### Searching crystals that contain indium for a target shear modulus

Among 9 crystals that contain indium, I looked for one with a shear modulus of 29.56 GPa, within 3.00 GPa. I calculated the shear modulus with PET-OMAD-S in UPET, one candidate at a time. Each candidate's formation energy is known from earlier calculations and is given in the following table.

```
candidate     structure  formation energy (eV/atom)
In5BiSb4          I-4m2                      -0.049
ZnIn4HgS8         F-43m                      -0.580
GaIn3As2P2        P-4m2                      -0.220
InAlN2              R3m                      -0.641
NbInC2           P6_3mc                       0.550
GaInS2           Pmn2_1                      -0.557
In3SbP2            C222                      -0.125
YSc3Al3In2N9       P31m                      -1.233
ScGaInN3          P-3m1                      -0.672
```

Among crystals that contain indium, the earlier calculations mostly pair a higher formation energy with a lower shear modulus. I applied this rule only to crystals that contain indium when choosing the next candidate.

First I calculated In3SbP2 and got 25.43 GPa. That is too low, so I moved to a crystal with a lower formation energy: GaIn3As2P2, at -0.220 eV/atom. It gave 29.36 GPa. Since this result is within the tolerance, I stopped here. This is the crystal the search was for.